Question: at which biaxial strain in the (001) plane does the volume per atom of BP (zinc blende) come to 10.80 Å³, within 0.05 Å³? I answer it with LDA calculations in CP2K. I have no settings other than -3, -1.5, 0, +1.5 and +3 % to work with.

At 0 % the result is 11.32 Å³. I need to correct a value that is too high. Given that stretching a crystal usually gives it more volume, the setting to try is −1.5 %. It yields 11.05 Å³. A straight line through the last two runs reaches the target at about −2.9 %. The nearest setting available is −3 %, which gives 10.79 Å³. That meets the target of 10.80 Å³, and I end the search.